We want the strain along [0001] under uniaxial stress at which KAgMo2C2 (P-6m2) has a mean nearest-neighbour distance of 2.3271 Å. A deviation of up to 0.0008 Å is acceptable. The calculations use PBE in GPAW. Runs are available only at -1.5, -0.75, 0, +0.75 and +1.5 %.

At 0 %, the first run yields 2.3231 Å. At this point the value is too low. A known fact helps here: stretching a crystal usually moves its atoms apart. It points the search toward +0.75 %. The value for +0.75 % is 2.3270 Å. The target was 2.3271 Å. This result lies within the tolerance, so we stop after two runs.